**Finding the biaxial strain in the plane normal to [001] that gives ZnSiP2 (chalcopyrite) the wanted volume per atom**

Here we search for the biaxial strain in the plane normal to [001] at which the volume per atom of ZnSiP2 (chalcopyrite) equals 18.57 Å³ to within 0.02 Å³, using PBEsol in the unnamed code. Calculations are only available at the following settings: -0.9, -0.63, 0, +0.58, +1.13, +3.25 and +3.72 %.

The starting point is 0 %, with a result of 18.71 Å³. So far the result is too high. We know that stretching a crystal usually gives it more volume, and that points the search toward -0.9 %. The run with -0.9 % gave 18.53 Å³.

A straight line through the last two runs reaches the target at about -0.70 %. The nearest available setting is -0.63 %, which gives 18.58 Å³. That is inside the tolerance for a target of 18.57 Å³, so we stop after three runs.